Target: a band gap of 0.359 eV for Ge (P4_32_12), within 0.005 eV, set by biaxial strain in the (001) plane. Runs use optB88-vdW in SIESTA. Before these calculations, each structure was relaxed with HSE06. Runs can be performed at -0.5, 0, +0.5 and +1 % and at no other setting.

At 0 %, the first result is 0.439 eV. Too high, with no direction known from one run. A second run at -0.5 % gives 0.465 eV. Since the last step led away from the target, the search turns to +0.5 %, giving 0.411 eV. Moving further in the same direction, a run at +1 % gives 0.356 eV. The result is within the tolerance, so the search stops here, after four runs.

The runs are given below in the sequence in which they were performed.

```json
[
  {"strain (%)": 0, "band gap (eV)": 0.439},
  {"strain (%)": -0.5, "band gap (eV)": 0.465},
  {"strain (%)": 0.5, "band gap (eV)": 0.411},
  {"strain (%)": 1, "band gap (eV)": 0.356}
]
```